The goal is to find the strain along [100] under uniaxial stress at which the mean nearest-neighbour distance for SiGe5 (Imm2) comes to 2.413 Å, within 0.001 Å. I ran Tersoff calculations in LAMMPS 22 Jul 2025 at several settings. We can only run at -3, -2, -1 and 0 %, which means the closest match among those is the best we can report.

First run: 0 %, giving 2.418 Å. The current value is too high, and stretching a crystal usually moves its atoms apart. That makes -2 % the sensible next step. It gave 2.407 Å. Going by a straight line through the previous two points, the target should be near -0.9 %. At -1 %, the nearest setting on offer, the result is 2.413 Å. That's within the tolerance, so the search is done.